### Screening crystals of space group P3m1 for a target Young's modulus

Goal: a Young's modulus of 32 GPa, within 3 GPa, among 13 crystals of space group P3m1. Method PBE+D3(BJ), program CP2K, one crystal per run.

From earlier calculations, formation energy is already available for each candidate:

```
candidate,formation energy (eV/atom)
Al2GaSb2As,-0.153
Sn2SeS3,-0.419
Cd2AsCl,-0.352
LaInTe3,-0.848
AlInBi2,0.125
Al3As2P,-0.475
Ge3C,0.544
GeSeS,-0.250
AlIn2As3,-0.239
ZnHgSe2,-0.383
AlInSbP,-0.191
Cd4TeSe2S,-0.511
In3AsP2,-0.206
```

Guide for the search: in earlier results for crystals of space group P3m1, Young's modulus mostly rises with formation energy, a higher formation energy going with a higher Young's modulus. Start with Ge3C: 136 GPa. Above target. The next candidate, Cd4TeSe2S, has a lower formation energy of -0.511 eV/atom and returns 30 GPa. Accepted as the crystal looked for. Total: two runs.